Screening crystals that contain phosphorus for a target Young's modulus

The goal is a crystal with a Young's modulus of 111.2 GPa, within 9.0 GPa, from a pool of 11 crystals that contain phosphorus. Calculations with PET-OMat-S, run in UPET, check the candidates one by one. From earlier calculations, the formation energy of each candidate is already known:

```
candidate  structure  formation energy (eV/atom)
Ta4PC3         Pm-3m                     -0.3035
AlInP2          P3m1                     -0.4006
Al5As2P3          Cm                     -0.5656
Cu3SbP          Pmm2                      0.0780
K6AsP          P-6m2                     -0.2758
Li2P2C        I4/mmm                     -0.0600
BaCaMg4P4       P2/m                     -0.9371
ZrCo3P2       P6/mmm                     -0.7159
Al5InP6         P3m1                     -0.5430
MnFeP2            Cm                     -0.6339
LiAg2PS4       I-42m                     -0.4391
```

Within crystals that contain phosphorus, earlier results link a higher formation energy to a lower Young's modulus in most cases. That link steers the choice.

1. The first candidate is ZrCo3P2, with a Young's modulus of 204.9 GPa.
2. That is too high, so the next candidate should have a higher formation energy: AlInP2, at -0.4006 eV/atom. It gives 96.2 GPa.
3. A linear estimate from the last two results points to a formation energy near -0.4441 eV/atom. The closest remaining candidate is LiAg2PS4, with -0.4391 eV/atom, and its result is 38.7 GPa.
4. With LiAg2PS4, the result drifts away from the target instead of toward it, so factors besides formation energy play a part. The search moves on. Since the result is too low, the search turns to Al5As2P3, whose formation energy is lower at -0.5656 eV/atom. Its result is 109.2 GPa.

This crystal meets the target, and the search stops here.